GaAlAs2 (P3m1): adjusting pressure to reach a required density

Problem: determine the pressure that gives GaAlAs2 (P3m1) a density of 4.70 g/cm³ ± 0.02 g/cm³. Method: PET-OMat-S+D3(BJ), as run in UPET 0.3.1. The setting can take only the values 0, 2, 4 and 8 GPa, and each run uses one of these.

Starting at 0 GPa, the calculation gives 4.48 g/cm³. The current value is too low, and pressure raises the density. Accordingly, 2 GPa is chosen next. It gives 4.60 g/cm³.

A linear estimate gives about 3.7 GPa. The next run uses the nearest available setting, 4 GPa, and yields 4.71 g/cm³. Since this value is within the tolerance, no further run is needed. In total, the search took three runs.

The table below lists all runs described above, in the order in which they were made.

```
pressure (GPa)  density (g/cm³)
0                          4.48
2                          4.60
4                          4.71
```